Task: which of 10 films that contain germanium has a work function of 4.851 eV, within 0.040 eV? We calculate the work function with PBEsol in GPAW 26.7.0, one candidate at a time. Earlier calculations give the mean nearest-neighbour distance of each candidate. The table lists them.

| candidate | crystal structure | film | mean nearest-neighbour distance (Å) |
|---|---|---|---|
| CoNiSiGe(110) | Pmm2 | 6.7 Å | 2.320 |
| Co3Ge2(11-20) | P-6m2 | 7.7 Å | 2.331 |
| TiNbGe2(010) | Cmmm | 7.0 Å | 2.610 |
| Co2Ge(010) | Pnma | 7.6 Å | 2.353 |
| Si3Ge3C2(11-20) | P3m1 | 8.4 Å | 2.064 |
| NbWSi3Ge(010) | Amm2 | 9.2 Å | 2.588 |
| ZrSiGe(001) | C2/c | 4.5 Å | 2.551 |
| AuGe2(311) | fluorite | 5.6 Å | 2.572 |
| Lu2Al2SiGe(100) | Imm2 | 7.9 Å | 2.590 |
| VGe2Sb(11-20) | R3m | 5.5 Å | 2.515 |

We use a trend from earlier results. In films that contain germanium, a larger mean nearest-neighbour distance usually comes with a smaller work function. First we calculate Co3Ge2(11-20). Its work function is 4.918 eV. The result is too high, so we go to a larger mean nearest-neighbour distance. The next candidate is Co2Ge(010) (mean nearest-neighbour distance 2.353 Å). We get 4.841 eV. This is the crystal we were looking for.